The task for LiCl (rock salt) is to find the share of Li replaced by Na that brings its transverse speed of sound to 3.01 km/s, within 0.03 km/s, using PET-OMat-S calculations in UPET 0.3.1. Only 0, 25, 50, 75 and 100 % are available as settings for the runs.

The search starts at 0 %, which gives 3.15 km/s.

With the starting run at the edge of the range and its value too high, all remaining candidates lie on one side. Result for 50 %: 2.86 km/s.

A straight line through the last two runs reaches the target near 24 %. The nearest available setting is 25 %, which gives 3.02 km/s.

This meets the tolerance. Search finished.